# The biaxial strain in the (001) plane that gives AlRu (CsCl type) a chosen maximum zone-centre phonon frequency without LO shift

Calculations with revTPSS, run in VASP 6.6.1, were used to find the biaxial strain in the (001) plane that brings the maximum zone-centre phonon frequency without LO shift of AlRu (CsCl type) to 340 cm⁻¹, allowing a deviation of 2 cm⁻¹. For this question the available runs cover -2.4, -1.2, 0, +1.2 and +2.4 % only.

Starting at 0 %, the calculation gives 327 cm⁻¹. That falls short of the target, but one run alone does not reveal the direction to take. A second run at -1.2 % yields 339 cm⁻¹. The value is close enough to the target of 340 cm⁻¹, which ends the search after two runs.